To find the pressure at which B2PN (P3m1) has a volume per atom of 8.616 Å³ (within 0.008 Å³), I ran r2SCAN calculations in VASP. Runs are restricted to the following settings: 0, 1.5, 3 and 4.5 GPa.

A first calculation at 0 GPa returns 8.785 Å³. So far the value is too high. The next setting follows from the fact that pressure lowers the volume per atom, which points to 1.5 GPa. Its result is 8.727 Å³. A linear estimate from the last two points puts the target near 4.4 GPa. The closest setting that can be run is 4.5 GPa, and it gives 8.616 Å³. This is close enough to 8.616 Å³, and the search ends after three runs.

The table below lists every run from the steps above in chronological order.

| pressure (GPa) | volume per atom (Å³) |
|---|---|
| 0 | 8.785 |
| 1.5 | 8.727 |
| 4.5 | 8.616 |